**Finding the biaxial strain in the (001) plane at which Li2TiSiO5 (P4/nmm) reaches a target volume per atom**

This section determines which biaxial strain in the (001) plane brings the volume per atom of Li2TiSiO5 (P4/nmm) to 10.52 Å³ within 0.01 Å³, using PBE in SIESTA. Calculations are available only at -0.75, 0, +0.75 and +1.5 %.

The initial run is made at -0.75 % and gives 10.45 Å³.

So far the value is too low. It is known that stretching a crystal usually gives it more volume. The next run accordingly used 0 % and obtained 10.52 Å³.

This satisfies the tolerance around the target 10.52 Å³, and the search concludes after two runs.